Goal: find the share of W replaced by Nb at which the formation energy of GaW3 (Pm-3n) reaches −0.0257 eV/atom, within 0.0100 eV/atom. Calculated with r2SCAN in VASP 6.6.1. The available settings are 0, 16.7, 50, 83.3 and 100 %. Nothing in between can be run.

Started at 0 %. Result: 0.0463 eV/atom. The value from the first run was too high. That run was already at an end of the available settings. So the search moves to the one side left. Next is 16.7 %, with −0.0319 eV/atom. That is within the tolerance. We stop here. Between the runs, −0.0257 eV/atom is reached at about 15.4 % by interpolation.